The aim was a minimum direct gap of 0.364 eV for SeS (P2), within 0.030 eV, by adjusting the pressure. All runs were revPBE+D3 calculations in PySCF 2.15.1. For the geometries, I used structures that had been relaxed with PBE+D3(BJ) beforehand. I should mention that I'm limited to 0, 1.5, 3 and 4.5 GPa, and runs at any other setting aren't possible.

A first calculation at 0 GPa came out at 0.979 eV.

The first run used a setting at one end of the range, and its result was too high. That leaves only the settings on one side, so I tried 3 GPa next, which gave 0.543 eV.

Drawing a straight line through the last two results gives about 4.2 GPa for the target. The closest setting I could use was 4.5 GPa, and there the result was 0.382 eV.

That falls within the tolerance, so no further runs were needed.